Among 15 crystals that contain nitrogen, which reaches an elastic constant C44 of 84.58 GPa to within 6.00 GPa? MACE 0.3.16 calculations with MACE-MPA-0, one candidate at a time, will tell. Earlier calculations give the following formation energies for the candidates.

\begin{tabular}{lrr}
\hline
candidate & structure & formation energy (eV/atom) \\
\hline
ZrTiNbN3 & P3m1 & -1.4808 \\
Ge3Sn3P2N6 & P-6 & 0.1902 \\
HfNb5N6 & P-6m2 & -1.2202 \\
ScInN2 & P4/nmm & -0.8121 \\
Nb6WC2N5 & P3m1 & -0.6859 \\
TiNb2MoN4 & P-3m1 & -0.9622 \\
MgSnN2 & P-6m2 & -0.2954 \\
Sc5InN6 & P-3m1 & -1.5763 \\
Zr5C2N3 & R-3m & -1.4461 \\
Zr3Ge3N8 & R3 & -0.5898 \\
ZrCrMoN3 & P3m1 & -0.7484 \\
V2InN & P6\_3/mmc & -0.6211 \\
V8CN & P4/mmm & -0.3109 \\
Ti2SnCN2 & P3m1 & -0.5921 \\
TiMoCN & R3m & -0.7796 \\
\hline
\end{tabular}

Guide for the choice: in earlier results for crystals that contain nitrogen, the elastic constant C44 was mostly lower where the formation energy was higher. The calculation for Sc5InN6, the first candidate, yields 115.80 GPa. The result is above the target. We move to a higher formation energy and take HfNb5N6 (-1.2202 eV/atom), which gives 181.45 GPa. The result for HfNb5N6 moved away from the target, against the rule of thumb, so the formation energy is not all that matters. Since that is too high, V8CN, with a higher formation energy of -0.3109 eV/atom, is next. Result: 15.45 GPa. A straight line through the last two results gives a target formation energy of about -0.6896 eV/atom. Nb6WC2N5, at -0.6859 eV/atom, is the closest one left and yields 83.86 GPa. That is the crystal sought. Search complete after four runs.